Using PET-MAD-S 1.6 in UPET, we look for the pressure at which Ba2SrTi3O9 (Cmmm) has a volume per atom of 11.96 Å³, give or take 0.06 Å³. The available settings are 0, 5, 10 and 20 GPa. Calculations at any other setting cannot be requested.

The first run, at 0 GPa, gives 12.47 Å³.

So far the result is too high, and pressure lowers the volume per atom. The search therefore moves to 10 GPa, on the side that corrects this, and obtains 11.83 Å³.

The target is bracketed by the runs at 0 GPa and 10 GPa. A run at 5 GPa, in between, gives 12.13 Å³.

The workflow stops here and reports that no setting reaches the target. The target of 11.96 Å³ lies between the results of the adjacent settings 5 GPa and 10 GPa, and neither is within the tolerance. Of the two, 10 GPa is closer, giving 11.83 Å³. A linear estimate between them suggests about 7.8 GPa.

For reference, all of the runs are collected here in the order they were carried out.

```json
[
  {"pressure (GPa)": 0, "volume per atom (Å³)": 12.47},
  {"pressure (GPa)": 10, "volume per atom (Å³)": 11.83},
  {"pressure (GPa)": 5, "volume per atom (Å³)": 12.13}
]
```